This section looks for a band gap of 2.652 eV, within 0.100 eV, among 13 crystals of space group Imm2. We compute the band gap of each candidate separately, with rSCAN in GPAW. The crystal structures had been relaxed with PBEsol before these calculations.

We already know the mean atomic mass of every candidate. The values are listed here.

```
candidate  mean atomic mass (u)
Nb2AsP                     72.9
MgCd2SeS2                  65.4
SiC                        20.0
In3Sb2As                  110.5
CsRbO2                     62.6
ZnCd2SeS2                  72.2
BaSrTi2O6                  41.7
AlGa2As3                   65.2
Cd2HgSeS2                  94.8
SrCaTi2O6                  31.9
In3As2P                    87.5
SiGe                       50.4
AlGaTlP3                   65.7
```

The choice follows a trend seen in earlier results for crystals of space group Imm2. Those with a higher mean atomic mass mostly have a smaller band gap. For Cd2HgSeS2, the first candidate, the band gap is 0.721 eV. This is too low. So a crystal with a lower mean atomic mass is next: BaSrTi2O6, with a mean atomic mass of 41.7 u. It gives 2.414 eV. A linear estimate from the last two results points to a mean atomic mass near 34.2 u. The closest remaining candidate is SrCaTi2O6 (31.9 u). Its result is 2.607 eV. This is the crystal that was sought.